### Computational search for a given mean nearest-neighbour distance in crystals of space group P-6m2 that contain palladium

The search concerns which of 10 crystals of space group P-6m2 that contain palladium has a mean nearest-neighbour distance of 2.6066 Å to within 0.0100 Å. Candidates are evaluated one by one using PBE in VASP. The candidates are listed below together with their known mean atomic masses.

```
candidate   mean atomic mass (u)
CoNiPd                     74.68
FePd9                     101.36
In3Pd8Sn                  109.54
Fe2CoPd                    69.26
In3Pd8Bi                  117.07
Zn2AgAuPd2                108.07
PdIr                      149.32
Co2PdPtGe2                 94.10
Co5Pd                      66.85
Co2PdIrGe2                 93.63
```

In previous results for crystals of space group P-6m2 that contain palladium, the mean atomic mass and the mean nearest-neighbour distance tend to rise together, so a higher mean atomic mass is taken to indicate a larger mean nearest-neighbour distance when candidates are selected. The search begins with Co5Pd, for which a mean nearest-neighbour distance of 2.4708 Å is calculated. A higher mean atomic mass is sought next because the value is too low, and FePd9, with a mean atomic mass of 101.36 u, gives 2.7238 Å. A linear estimate from the last two results puts the target near a mean atomic mass of 85.37 u. The nearest remaining candidate, Co2PdIrGe2, with 93.63 u, yields 2.5080 Å. Taking a straight line through the preceding two results, a mean atomic mass near 97.16 u is predicted. Among the remaining crystals, Co2PdPtGe2 (94.10 u) is nearest and yields 2.5160 Å. The wanted crystal could not be located among the candidates examined. It is inferred from the results and the governing rule that its mean atomic mass lies between 94.10 u and 101.36 u, a range in which no untried candidate is found. Across the four runs performed, the closest value, 2.5160 Å, was computed for Co2PdPtGe2.